**Which of the crystals that contain selenium has the wanted lattice thermal conductivity at 300 K**

This search goes through 12 crystals that contain selenium for a lattice thermal conductivity at 300 K of 24.1 W/(m K), within 0.4 W/(m K). PBEsol calculations in the unnamed plane-wave code treat one candidate at a time. From earlier calculations, the transverse speed of sound is known for every candidate:

| candidate | transverse speed of sound (km/s) |
|---|---|
| Hg6SeS5 (P3m1) | 1.41 |
| Cd3TeSeS (Imm2) | 1.66 |
| Zn3Be2SeS4 (I-4m2) | 3.27 |
| ZnGaAgSe3 (Cm) | 1.97 |
| Zn5Te2Se3 (R3m) | 2.18 |
| MgPb2SeS2 (P-3m1) | 2.13 |
| ZnCd5Te4Se2 (P3m1) | 1.62 |
| Hg3TeSeS (Imm2) | 1.31 |
| Hg5Te4Se (R3m) | 1.32 |
| ZnHgSe2 (Pmn2_1) | 1.69 |
| Sr3SeS2 (P-3m1) | 2.83 |
| Pb3SeS2 (P-3m1) | 2.00 |

For crystals that contain selenium, earlier results link a higher transverse speed of sound to a higher lattice thermal conductivity at 300 K in most cases, which helps pick the next candidate.

First: Sr3SeS2. Result: 6.8 W/(m K). That is too low, so the next candidate has a higher transverse speed of sound: Zn3Be2SeS4, at 3.27 km/s. It gives 24.2 W/(m K). This crystal meets the target of 24.1 W/(m K), and the search ends after two runs.